Which of 11 crystals of two elements has an elastic constant C11 of 268.48 GPa, within 8.00 GPa? This is found by calculations with optB88-vdW in VASP 6.6.1, one candidate at a time. Earlier work provides volume per atom for each candidate, as listed in the following table.

\begin{tabular}{lrr}
\hline
candidate & structure & volume per atom (Å³) \\
\hline
Al3Co2 & P-3m1 & 13.6 \\
NbRe2 & I4/mmm & 16.1 \\
InP & zinc blende & 26.4 \\
FeCo3 & Cu3Au type & 11.0 \\
YAl3 & Cu3Au type & 19.4 \\
YGa3 & Cu3Au type & 19.6 \\
Fe3As & Cu3Au type & 12.5 \\
GeTe & R3m & 28.5 \\
CoSi2 & fluorite & 12.9 \\
CO2 & rutile & 13.7 \\
YIn3 & Cu3Au type & 25.0 \\
\hline
\end{tabular}

It has been found for crystals of two elements that, where the volume per atom is larger, the elastic constant C11 is mostly lower. This guides the search. The first choice is YGa3, with a result of 113.77 GPa. The value is too low. The next candidate, FeCo3, has a smaller volume per atom (11.0 Å³). For it, 272.77 GPa is obtained. This is the crystal that was looked for, and the search ends.